# Finding a crystal with a set ionisation energy among films that contain gallium

Task: among 10 films that contain gallium, find one with an ionisation energy of 4.955 eV ± 0.040 eV. Each candidate is calculated separately with PBE in VASP.

Previous calculations provide the band gap for each candidate, shown in the table.

| candidate | crystal structure | film | band gap (eV) |
|---|---|---|---|
| Al3Ga2As5(11-20) | R3m | 6.1 Å | 0.330 |
| Al2GaSb3(010) | Imm2 | 19.8 Å | 0.598 |
| Al3Ga3Sb3As2P(10-10) | P31m | 6.3 Å | 0.408 |
| Al2GaInN4(010) | Cm | 6.5 Å | 1.552 |
| AlGa2P2N(100) | Imm2 | 5.5 Å | 0.333 |
| AlGa2AsPN(010) | – | 7 Å, As at the surface | 1.730 |
| Al2Ga3Sb5(100) | I-4m2 | 4.4 Å | 0.998 |
| AlGa2SbP2(010) | – | 12 Å, Sb at the surface | 0.194 |
| GaBP2(11-20) | P3m1 | 3.5 Å | 1.276 |
| Al2GaAs3(100) | I-4m2 | 6.1 Å | 0.343 |

The band gap serves as a guide here, since earlier results for films that contain gallium show that a larger band gap mostly comes with a higher ionisation energy.

First run: Al2GaInN4(010), giving 5.596 eV. Too high, so next comes a crystal with a smaller band gap: Al2GaSb3(010), at 0.598 eV. It gives 4.688 eV. A straight line through the last two results gives a target band gap of about 0.879 eV. Al2Ga3Sb5(100), at 0.998 eV, is the closest one left and yields 4.951 eV. This crystal matches the target value 4.955 eV, so the search stops after three runs.